Target minimum direct gap of ScAl2GaN4 (Pm) and the biaxial strain in the (010) plane that yields it

We search for the biaxial strain in the (010) plane at which the minimum direct gap of ScAl2GaN4 (Pm) reaches 2.890 eV within 0.050 eV, using PBE calculations in CP2K 2026.2. Before computing these values, we optimize the structures with PBEsol. The available settings are limited to 0, +1.5, +3 and +4.5 %.

Our starting point is 0 %, with a result of 3.401 eV. Because the first run already sits at the end of the available range and its result is too high, the search continues on the one remaining side with +3 %, which yields 2.987 eV. We extend the step to +4.5 %, since the last change is in the right direction but insufficient. The result is 2.712 eV. None of the available settings gives a result within the tolerance. The results for the neighbours +3 % and +4.5 % enclose the target of 2.890 eV, and +3 % lies nearest with 2.987 eV. Interpolating linearly between them gives roughly +3.5 % for the target.

The following table collects every run from this section, in the order of execution.

```
strain (%)  minimum direct gap (eV)
0                             3.401
3                             2.987
4.5                           2.712
```